The question here is which pressure gives YMg3Si2 (P6/mmm) a volume per atom of 19.76 Å³, within 0.02 Å³, and we settled it with PBEsol calculations in VASP 6.6.1. Calculations are available only at 0, 0.5, 1 and 1.5 GPa, so the answer is limited to these settings.

We started at 0 GPa, which gives 20.21 Å³. Given that pressure lowers the volume per atom, a value that is too high points toward 1 GPa, and the run there gave 19.90 Å³.

A straight line through the last two runs reaches the target at about 1.45 GPa. The nearest available setting is 1.5 GPa, which gives 19.75 Å³. With this the target of 19.76 Å³ is met within the tolerance, and the search is complete.